Dependence of the density of RbKAl2Ge2O8 (P3) on biaxial strain in the (0001) plane

For RbKAl2Ge2O8 (P3), the biaxial strain in the (0001) plane is varied until the density lies within 0.01 g/cm³ of 3.32 g/cm³. The density at each setting is calculated with PBEsol in VASP. Runs are available only at 0, +1, +2 and +3 %.

At 0 %, the starting point, the result is 3.38 g/cm³. The current value is too high, and stretching a crystal usually lowers its density. This points to +2 % as the next setting. It gives 3.27 g/cm³. A straight line through the last two runs reaches the target at about +1.1 %. The nearest available setting, +1 %, gives 3.32 g/cm³. The search is complete after three runs, since this value is within the tolerance.